Screening crystals that contain tin for band gap

Among 11 crystals that contain tin, one with a band gap of 1.53 eV, to within 0.10 eV, is sought. Each candidate is calculated in turn with PBEsol in CP2K.

Below is the volume per atom of each candidate, taken from earlier calculations.

```
candidate	volume per atom (Å³)
HfSn3O8 (I-42m)	11.7
WSnO5 (I4mm)	18.9
SnSiO4 (Pmma)	22.7
Si3SnO8 (Cmmm)	9.0
GeSnTeSe (R3m)	27.3
Mg2GeSnO6 (R3)	10.9
LaPdSn (P-62m)	24.0
ScMn5Sn2C2 (I4/mmm)	13.7
ZrNiSn (half-Heusler)	19.1
Ni2AuSn (Heusler)	14.6
Sn4PbS5 (I4/mmm)	25.0
```

Earlier results for crystals that contain tin show that those with a larger volume per atom mostly have a smaller band gap. This trend guided the choice of candidates. The search starts with Ni2AuSn, which gives 0.00 eV. This is too low, so a crystal with a smaller volume per atom is next: Si3SnO8, at 9.0 Å³. It gives 2.88 eV. A straight line through the last two points suggests a volume per atom of about 11.6 Å³, so HfSn3O8, with 11.7 Å³, is next. It gives 1.47 eV. This is the crystal sought. The search took three runs.